# Searching crystals of three elements for a given density

Problem: find a crystal among 12 crystals of three elements with a density of 4.50 g/cm³, within 0.10 g/cm³. Method: calculate the density with rigid-ion Morse in LAMMPS 22 Jul 2025, candidate by candidate. Below, each candidate is listed with its mean atomic mass, which is known beforehand.

| candidate | structure | mean atomic mass (u) |
|---|---|---|
| Ti3SnO8 | C222 | 32.53 |
| LiScO2 | P-6m2 | 20.97 |
| Co2Ni3O5 | R-3m | 37.39 |
| BaGeO3 | P6_3/mmc | 51.59 |
| Zn5CoO6 | Cm | 40.15 |
| Ba3SiO5 | I4/mcm | 57.79 |
| TiSn3O8 | C222 | 44.33 |
| MgZn2O3 | I-4m2 | 33.84 |
| CaSnO3 | R3m | 41.36 |
| Mg3ZnO4 | R-3m | 25.29 |
| ZrGe3O8 | Pm | 36.43 |
| ZrSiO4 | P6_3mc | 30.55 |

Among crystals of three elements, a higher mean atomic mass mostly goes with a higher density, according to earlier results. We use this to choose the next candidate. The first candidate is ZrSiO4, with a density of 2.08 g/cm³. Since the value is too low, we choose BaGeO3, whose mean atomic mass is higher, at 51.59 u. Its result is 5.85 g/cm³. The linear estimate from the last two results is a mean atomic mass of about 44.06 u. Of the crystals left, TiSn3O8, at 44.33 u, is nearest, and it gives 5.77 g/cm³. Too high. A lower mean atomic mass should help, so the next candidate is MgZn2O3, with a mean atomic mass of 33.84 u. It gives 4.76 g/cm³. A linear estimate based on the last two results points to a mean atomic mass of about 31.14 u. We take Ti3SnO8, whose mean atomic mass of 32.53 u is closest among those left, and get 4.55 g/cm³. No further crystals need to be checked, since this one is within the tolerance of the target.